## Finding the right share of S replaced by Te for the lattice parameter c of Cu2HgGeS4 (I-42m)

Our aim was to tune the share of S replaced by Te until the lattice parameter c of Cu2HgGeS4 (I-42m) came within 0.07 Å of 11.94 Å. All runs were done in GPAW 26.7.0 with PBEsol. Only the settings 0, 25, 50, 75 and 100 % were possible for the runs.

The run at 0 % comes out at 10.48 Å.

The value from the first run, at the extreme setting, was too low. With only one direction left to go, we moved on to 50 %. This run gave 11.18 Å.

The last step went the right way but not far enough, so we went on to 100 %. It gives 11.90 Å.

That lies within the tolerance of the target, so no more runs are needed.